Which of 8 crystals with the spinel structure has a mean nearest-neighbour distance of 1.87 Å, within 0.02 Å? The mean nearest-neighbour distance is calculated with WC in GPAW, one candidate at a time. Known values of mean atomic mass for the candidates:

```
candidate  mean atomic mass (u)
CaCo2Se4                  67.69
Al2CdS4                   42.09
CaCo2S4                   40.88
ZnAl2S4                   35.37
MgAl2S4                   29.50
CaCo2O4                   31.71
CaAl2S4                   31.75
Mg2GeO4                   26.46
```

The choice is guided by earlier results for crystals with the spinel structure: where the mean atomic mass is higher, the mean nearest-neighbour distance is mostly larger as well.

The search starts with CaCo2S4: 2.33 Å. This is more than the target, which points toward a lower mean atomic mass. MgAl2S4, with 29.50 u, gives 2.41 Å. The result for MgAl2S4 moved away from the target, against the rule of thumb, so the mean atomic mass is not all that counts. The search goes on. Since the value exceeded the target, the next candidate was chosen with a lower mean atomic mass. The calculation for Mg2GeO4 (26.46 u) yielded 1.88 Å. This is the crystal that was looked for, and the search ends.